## Data on CdSi2SnO6 (C2/c): strain normal to the plane versus biaxial strain in the (001) plane

This section follows a search for the biaxial strain in the (001) plane that brings the strain normal to the plane of CdSi2SnO6 (C2/c) to 1.4 %, with a tolerance of 0.1 %, based on r2SCAN runs in VASP 6.6.1. Runs are available at -2.4, -1.2, +1.2 and +2.4 % and at no other settings, which means the setting in question can only be one of these.

Starting at +2.4 %, the calculation gives -1.3 %. It is known that a crystal that is stretched in a plane usually gets thinner across it. With the current value too low, this pointed the search toward -1.2 %, and the run there gave 0.7 %. From a straight line through the last two runs, the target should be reached at about -2.5 %. The next run is therefore made at -2.4 %, the nearest setting available, and gives 1.4 %. This lies within the tolerance, so the search ends here after three runs.